11 crystals that contain tellurium are candidates. Target lattice thermal conductivity at 300 K: 2.3 W/(m K), within 0.3 W/(m K). Each is calculated in turn with PBEsol in VASP. The transverse speed of sound of each candidate is known from earlier calculations.

```
candidate     structure  transverse speed of sound (km/s)
CdHgTeSe           Pmm2                              1.43
Ca2MgTe3          P-3m1                              2.37
Zn2TeS             P3m1                              2.29
SrTe          rock salt                              2.10
Cd3Te2S           I-4m2                              1.62
Cd2TeSe           I-42d                              1.60
BaPdTe           I4_1md                              1.86
Zn3Te2Se           Imm2                              2.12
HgTe        zinc blende                              1.33
KLiZnTe2          I-4m2                              1.59
MgZn2Te2Se        I-4m2                              1.96
```

Earlier results for crystals that contain tellurium show that those with a higher transverse speed of sound mostly have a higher lattice thermal conductivity at 300 K. This guides the choice.

Ca2MgTe3 first: 4.0 W/(m K). The result is too high, so Zn3Te2Se follows, its transverse speed of sound lower at 2.12 km/s. Result 11.2 W/(m K). Contrary to the guide, Zn3Te2Se is further off. Transverse speed of sound alone does not set the result. Continuing. To bring the result down, HgTe was tried, having a lower transverse speed of sound of 1.33 km/s. It gives 2.3 W/(m K). This is the crystal sought, found after three runs.